## Finding the biaxial strain in the (0001) plane at which TiMoGe2 (P-6m2) reaches a target density

The question addressed here is the biaxial strain in the (0001) plane needed for the density of TiMoGe2 (P-6m2) to reach 7.79 g/cm³ within 0.01 g/cm³. It is answered by LDA calculations run in GPAW 26.7.0. Calculations are available only at 0, +0.8, +1.6 and +2.4 %.

The search starts at +0.8 %, where the result is 7.85 g/cm³.

It is known that stretching a crystal usually lowers its density. Given a result that is too high, the search continued with +2.4 %, which gave 7.74 g/cm³.

A linear estimate from the last two runs places the target near +1.67 %. The closest setting that can be used is +1.6 %, and it yields 7.79 g/cm³.

This lies within the tolerance, and the search ends after three runs.